### Band gap of ZnAlAsS (R3m) as a function of share of As replaced by P

This section searches for the share of As replaced by P that gives ZnAlAsS (R3m) a band gap of 1.15 eV, with a tolerance of 0.04 eV. All runs use PBEsol, as implemented in GPAW 26.7.0. Calculations are available only at 0, 33.3, 66.7 and 100 %.

A first calculation at 100 % gives 1.96 eV.

The value from the first run, at the end of the range, is too high. The search therefore continues on the one remaining side with 33.3 %, which yields 1.42 eV.

Moving further in the same direction, to 0 %, gives 1.15 eV.

The target value 1.15 eV is reached within the tolerance, which ends the search.